**Screening films with (100) faces for a target ionisation energy**

Which of 11 films with (100) faces has an ionisation energy of 5.9 eV, to within 0.1 eV? To answer this, the ionisation energy is calculated for one candidate at a time, with PBEsol in VASP. For each candidate, the mean nearest-neighbour distance is already known from previous calculations. These values are collected below.

| candidate | crystal structure | film | mean nearest-neighbour distance (Å) |
|---|---|---|---|
| HfTiO4(100) | Pmn2_1 | 7.8 Å | 1.8452 |
| In3SbP2(100) | I-4m2 | 8.6 Å | 2.5797 |
| PbSnS2(100) | C2/m | 8.2 Å | 2.6456 |
| K2S3(100) | Cmc2_1 | 7.1 Å | 2.4836 |
| BaTa2O6(100) | Pbam | 9.1 Å | 1.9983 |
| Ba2ZrS4(100) | I4/mmm | 7.4 Å | 2.6568 |
| ZnSiO3(100) | C2/m | 11.8 Å | 1.8124 |
| MgSiO3(100) | Pnma | 9.9 Å | 1.7909 |
| Ti2CoAuGe2(100) | Pmn2_1 | 7.6 Å | 2.4214 |
| Al5As4P(100) | I-4m2 | 8.0 Å | 2.4105 |
| Na2MgCl4(100) | Pbam | 13.7 Å | 2.5498 |

Among films with (100) faces, a larger mean nearest-neighbour distance has mostly gone together with a lower ionisation energy in earlier results, and this is used to choose among the candidates. The search begins with Al5As4P(100), for which the calculation gives 5.4 eV. Since the value falls short of the target, the next candidate should have a smaller mean nearest-neighbour distance. This is BaTa2O6(100), at 1.9983 Å, which yields 5.9 eV. Since this agrees with 5.9 eV, the crystal sought has been found, after two runs.